## Screening crystals of three elements by band gap

Which of 13 crystals of three elements has a band gap of 2.4 eV, within 0.2 eV? This is found by calculations with PBEsol in the unnamed plane-wave code, one candidate at a time.

Earlier work provides shortest interatomic distance for each candidate, as listed in the following table.

| candidate | structure | shortest distance (Å) |
|---|---|---|
| AlHO2 | Pnnm | 1.21 |
| MnTlF3 | Pm-3m | 2.12 |
| CaSnF6 | R-3 | 1.98 |
| Ti2AlN | P6_3/mmc | 2.06 |
| Tl3VSe4 | I-43m | 2.27 |
| BaTiO3 | cubic perovskite | 1.99 |
| NaOH | P2_1/m | 0.97 |
| MgAl2O4 | spinel | 1.92 |
| BaMnO3 | cubic perovskite | 1.94 |
| Cu3SbS4 | I-42m | 2.26 |
| Sr3BiN | Pm-3m | 2.59 |
| Mg2FeH6 | Fm-3m | 1.55 |
| KTlS2 | R-3m | 2.73 |

For crystals of three elements, earlier results indicate that a larger shortest interatomic distance mostly goes with a smaller band gap. The candidates are chosen with this in mind.

The first candidate is Sr3BiN. Its band gap comes out as 0.2 eV. This is too low. So a crystal with a smaller shortest interatomic distance is taken next: MnTlF3, with 2.12 Å. It gives 2.3 eV. This is the crystal that was looked for, and the search ends.